The aim is the pressure giving TiO2 (anatase) a width of the top valence band of 1.02 eV, within 0.02 eV, found by LDA calculations in the unnamed plane-wave code. Results are available solely for -2, -1, 0, 0.9, 2.1, 4.5, 9, 15, 22.5 and 30 GPa.

Initially, at 0 GPa, the value is 0.86 eV. The result falls short of the target, and a single run fixes no direction, so a trial at 9 GPa is made, giving 1.01 eV. The result matches the target of 1.02 eV within the tolerance, so the search ends after two runs.